Of 13 crystals of space group I-4m2 that contain carbon, the one whose elastic constant C33 equals 151 GPa to within 10 GPa is to be identified. Calculations are done singly, with PET-OMAD-S using UPET. Earlier calculations provide the formation energy for every candidate, as given in the following table.

```json
[
  {"candidate": "Ta3WSi4C8", "formation energy (eV/atom)": 0.21},
  {"candidate": "TiTa2NbC4", "formation energy (eV/atom)": -0.78},
  {"candidate": "VMoC", "formation energy (eV/atom)": -0.26},
  {"candidate": "Ge2SnPb2C", "formation energy (eV/atom)": 0.70},
  {"candidate": "TiSiC", "formation energy (eV/atom)": -0.08},
  {"candidate": "Si9C", "formation energy (eV/atom)": 0.14},
  {"candidate": "Ge2Sn3C", "formation energy (eV/atom)": 0.44},
  {"candidate": "ZrTa3Si4C8", "formation energy (eV/atom)": 0.10},
  {"candidate": "GeSn3C2", "formation energy (eV/atom)": 0.67},
  {"candidate": "Hf4CN2", "formation energy (eV/atom)": -1.45},
  {"candidate": "Nb2Ge2SnC", "formation energy (eV/atom)": 0.23},
  {"candidate": "Ge4SnC", "formation energy (eV/atom)": 0.45},
  {"candidate": "W2Si3C5", "formation energy (eV/atom)": 0.17}
]
```

In earlier work on crystals of space group I-4m2 that contain carbon, crystals with a higher formation energy have mostly shown a lower elastic constant C33. The next candidate is chosen with this in mind.

For TiTa2NbC4, the first candidate, the calculation gave 595 GPa. As the value is too high, the search moved to a higher formation energy, choosing Ge2SnPb2C (0.70 eV/atom). The calculation gave 71 GPa. Drawing a straight line through the previous two results pointed to a formation energy of about 0.47 eV/atom. Among those left, Ge4SnC (0.45 eV/atom) was closest. Its result was 119 GPa. A linear estimate from the last two results placed the target at a formation energy of about 0.28 eV/atom. The nearest candidate left was Nb2Ge2SnC (0.23 eV/atom), which gave 156 GPa. The result matches the target of 151 GPa, so this is the crystal that was looked for. The search took four runs.